## Tuning the volume per atom of Ga3In3Sb5P (Pm) by strain along [001] under uniaxial stress

I want to know at what strain along [001] under uniaxial stress the volume per atom of Ga3In3Sb5P (Pm) comes to 30.279 Å³, within 0.020 Å³, and I determine this from PET-MAD-S 1.6 calculations run in UPET. I can run the calculation at 0, +0.8, +1.6 and +2.4 % and at no other setting.

The first run, at +2.4 %, gives 30.702 Å³.

Status: the value is too high. From physics, stretching a crystal usually gives it more volume. I therefore ran +0.8 % next, which returned 30.423 Å³.

From the last two runs, a linear estimate points to about −0.03 %, so I chose 0 % as the nearest available setting. It gives 30.286 Å³.

That meets the target within tolerance. I ended the search after three runs.